For Ga5As4P (I-4), the biaxial strain in the (001) plane giving a volume per atom of 23.505 Å³ within 0.040 Å³ is searched for, using GFN1-xTB as implemented in tblite. The settings considered here are restricted to -1.5, -0.75, 0, +0.75 and +1.5 %.

An initial run is made at -1.5 % and results in 23.326 Å³.

It is known that stretching a crystal usually gives it more volume. With the current value too low, the calculation was therefore repeated at -0.75 %, which yielded 23.512 Å³.

The target is thus reached within the tolerance, and the search was completed after two runs.